We want to find which of 13 crystals of space group P-6m2 has a density of states near the Fermi level of 0.60 states/eV per atom, within 0.03 states/eV per atom. We calculate the density of states near the Fermi level for one candidate at a time with PBE in SIESTA. Each candidate's mean nearest-neighbour distance is known from earlier calculations. The values are as follows.

| candidate | mean nearest-neighbour distance (Å) |
|---|---|
| Ni4SiSn | 2.410 |
| ZnSiN2 | 1.833 |
| Ni2CuSn | 2.436 |
| Ti2Pb2P3Cl3 | 2.654 |
| LaCuAg | 2.843 |
| W2MoN3 | 2.181 |
| WMo3N4 | 2.165 |
| Re3Mo | 2.753 |
| VW2N3 | 2.153 |
| ZrAlWC | 2.369 |
| Li3Ga2Ag3 | 2.810 |
| Na2TaZnO4 | 2.042 |
| Sc6BiSb | 3.173 |

Earlier results for crystals of space group P-6m2 show that those with a larger mean nearest-neighbour distance mostly have a higher density of states near the Fermi level. I use this to guide the choice.

1. We start with ZnSiN2, whose density of states near the Fermi level comes out at 0.28 states/eV per atom.
2. To raise the result, we look for a crystal with a larger mean nearest-neighbour distance. W2MoN3, at 2.181 Å, gives 0.56 states/eV per atom.
3. With the result below the target, we turn to a larger mean nearest-neighbour distance. The candidate ZrAlWC has a mean nearest-neighbour distance of 2.369 Å and gives 0.56 states/eV per atom.
4. The value falls short of the target. We therefore try Ni4SiSn, which has a larger mean nearest-neighbour distance of 2.410 Å, and obtain 0.62 states/eV per atom.

The result falls within the tolerance, so this is the crystal the search is after.